**Y2GeSnO7 (Cm): locating the biaxial strain in the (010) plane that yields a chosen band gap**

This entry records a search for the biaxial strain in the (010) plane at which Y2GeSnO7 (Cm) has a band gap of 5.104 eV, to within 0.005 eV. All runs use HSE06@PBE in GPAW. The crystal structures were relaxed beforehand with PBE. Only the settings -2.25, -1.5, -0.75 and 0 % were available for the calculations.

A first calculation was made at -0.75 %. It gave 5.057 eV. As the value is too low and the direction is not yet known, a second point was calculated at -2.25 %. The result was 5.106 eV. The result agrees with the target of 5.104 eV within the tolerance, so no further runs are needed. The search took two runs.